# Pressure as a control parameter for the change in volume per atom of NbW (Cmmm)

The aim was to identify the pressure at which NbW (Cmmm) has a change in volume per atom of -1.18 %, within 0.20 %. To this end, PBE calculations were carried out with SIESTA. No runs are possible at settings other than 3, 6, 9 and 12 GPa.

The search was started at 6 GPa, where -2.37 % was found.

The value was too low. To establish the direction of the change, a further run was carried out at 9 GPa, which gave -3.46 %.

The target is reached at about 2.7 GPa according to a straight line through the last two results. At 3 GPa, the closest available setting, -1.22 % was found.

The target of -1.18 % is thus met within the tolerance, and the search was concluded after three runs.